Runs with PBE in VASP were made to find the pressure at which TaNbO5 (Cmcm) had a density of 4.453 g/cm³, within 0.030 g/cm³. Only the settings 0, 2, 4 and 8 GPa were available for the runs.

The first run, at 0 GPa, gave 4.380 g/cm³. The current value was too low, and pressure raises the density. Accordingly, 4 GPa was chosen as the next setting. Its run gave 4.580 g/cm³. The last two runs, joined by a straight line, pointed to about 1.5 GPa. At 2 GPa, the closest available setting, the result was 4.465 g/cm³. This was within the tolerance of the target, and the search ended after three runs.